The aim is to find the biaxial strain in the (001) plane at which SiGe5N8 (Pm) has a density of 5.07 g/cm³, to within 0.01 g/cm³. Calculations use PET-OMat-S in UPET. The available runs cover -3.6, -2.4, -1.2 and 0 % and no other settings.

Starting from 0 %, the calculation returns 4.84 g/cm³. So far the result is too low. It is known that stretching a crystal usually lowers its density. This points to -2.4 % as the next setting, which yields 4.99 g/cm³. Drawing a straight line through the last two points gives about -3.7 %. The nearest setting we can use, -3.6 %, yields 5.07 g/cm³. With this, the target is met and the search is complete.